### Matching a set work function among films that contain antimony

Target: a work function of 4.35 eV, within 0.05 eV, among 13 films that contain antimony. Calculations run one candidate at a time, with r2SCAN in VASP. The candidates, with mean nearest-neighbour distance as known from earlier calculations:

| candidate | crystal structure | film | mean nearest-neighbour distance (Å) |
|---|---|---|---|
| NiSb(11-20) | NiAs type | 5.9 Å | 2.51 |
| NiSbS(001) | P2_13 | 11.7 Å | 2.38 |
| ThSb2(100) | P4/nmm | 6.5 Å | 3.13 |
| LaAgSb2(100) | P4/nmm | 4.4 Å | 2.94 |
| VGe2Sb(11-20) | R3m | 5.5 Å | 2.51 |
| La2Sb(100) | I4/mmm | 9.1 Å | 3.26 |
| ZrCoSb(110) | half-Heusler | 6.5 Å | 2.53 |
| SrCu2Sb2(100) | P4/nmm | 9.0 Å | 2.73 |
| LaPd2Sb2(100) | P4/nmm | 9.3 Å | 2.73 |
| SrAg4Sb2(10-10) | R-3m | 5.4 Å | 2.83 |
| ThSb(001) | rock salt | 12.6 Å | 3.16 |
| In2Ni3Sb2(001) | C2/m | 5.0 Å | 2.55 |
| GeSb2Te2Se2(10-11) | R-3m | 7.1 Å | 2.63 |

For films that contain antimony, earlier calculations found a smaller work function mostly where the mean nearest-neighbour distance is larger. The next candidate is picked on that basis. La2Sb(100) is calculated first and gives 2.79 eV. To raise the result, the next crystal has a smaller mean nearest-neighbour distance: NiSbS(001), at 2.38 Å. Its calculation gives 4.80 eV. The last two results give a linear estimate of about 2.58 Å for the mean nearest-neighbour distance. Among the remaining crystals In2Ni3Sb2(001) is closest, at 2.55 Å. It gives 4.31 eV. That matches the target of 4.35 eV within the tolerance. Search done after three runs.